What biaxial strain in the (001) plane brings the effective hole mass of LiAlO2 (P4_12_12) to a target value

Here the goal is an effective hole mass of 2.596 mₑ for LiAlO2 (P4_12_12), within 0.006 mₑ, and the setting to vary is biaxial strain in the (001) plane. All runs use r2SCAN in GPAW. All calculations start from structures already relaxed with PBEsol. The available runs are at -1.6, -0.8, 0, +0.8 and +1.6 %, and computing at any other setting was not possible.

First try: -0.8 %, which gives 2.530 mₑ.

That is too low, and one run doesn't show which way to go, so the second run is at 0 %. It gives 2.566 mₑ.

Linearly, the last two runs point to about +0.67 %. I used +0.8 %, the nearest setting, and got 2.595 mₑ.

That is within tolerance of the target, so the search stops here.

Below is each run mentioned above, listed in the order it was made.

\begin{tabular}{lr}
\hline
strain (\%) & hole mass (mₑ) \\
\hline
-0.8 & 2.530 \\
0 & 2.566 \\
0.8 & 2.595 \\
\hline
\end{tabular}